The aim of this search is to identify, among 10 crystals that contain tellurium, one whose volume per atom equals 13.161 Å³ to within 0.400 Å³. Each candidate was calculated individually with VASP 6.6.1 at the PBEsol level. The table below lists the candidates together with their mean atomic mass, which is known in advance.

| candidate | mean atomic mass (u) |
|---|---|
| ZrTe2 (C2/m) | 115 |
| ZnCd5Te4Se2 (P3m1) | 108 |
| Li2HgSiTeSe3 (Cm) | 76 |
| MgHg3Te3Se (P4/mmm) | 136 |
| Sb2Te3 (Immm) | 125 |
| WTeO6 (P2_1) | 51 |
| Zn4Cd6Te3SeS6 (P1) | 80 |
| Mg4Te2SeS (P1) | 58 |
| LaTaTe2O2 (R-3m) | 101 |
| ZrCdPbTe4 (R3m) | 132 |

For crystals that contain tellurium, earlier calculations indicate that the volume per atom is mostly larger where the mean atomic mass is higher. This relation informed the order in which candidates were examined.

For Zn4Cd6Te3SeS6, taken first, the result is 25.157 Å³. Being above the target, this result points to a lower mean atomic mass. Mg4Te2SeS, with 58 u, was therefore calculated next and gives 28.454 Å³. Contrary to the expected trend, Mg4Te2SeS moves the result away from the target, so the mean atomic mass cannot be the sole guide. As the result exceeds the target, we turned to WTeO6, whose mean atomic mass is lower (51 u). The calculated value is 13.147 Å³. The search thus ends with this crystal, whose value agrees with the target of 13.161 Å³ within the tolerance.